Target shear modulus among crystals of space group P-3m1

The search covers 12 crystals of space group P-3m1 and looks for a shear modulus of 184 GPa within 4 GPa. Each candidate is calculated in turn with PBE in VASP.

Earlier calculations give the mean nearest-neighbour distance of each candidate:

\begin{tabular}{lr}
\hline
candidate & mean nearest-neighbour distance (Å) \\
\hline
Na3I2Cl & 3.091 \\
Al3Rh2Ir & 2.601 \\
Ti2AlN3 & 2.065 \\
AlIn2N3 & 2.222 \\
Li2PtC2 & 1.822 \\
Ag3Br2Cl & 2.868 \\
BaSr2TiSn2O9 & 2.179 \\
CsAu3O2 & 2.355 \\
AlAgTe2 & 2.896 \\
BeAl2Ni3 & 2.400 \\
Mg3As2 & 2.687 \\
BaMg2Bi2 & 3.105 \\
\hline
\end{tabular}

For crystals of space group P-3m1, the shear modulus is mostly lower where the mean nearest-neighbour distance is larger, according to earlier results. The next candidate is chosen on this basis.

1. The first candidate is Al3Rh2Ir, with a shear modulus of 99 GPa.
2. This is too low, so the next candidate has a smaller mean nearest-neighbour distance: Ti2AlN3, with 2.065 Å. It gives 182 GPa.

The search stops here, since this crystal matches 184 GPa.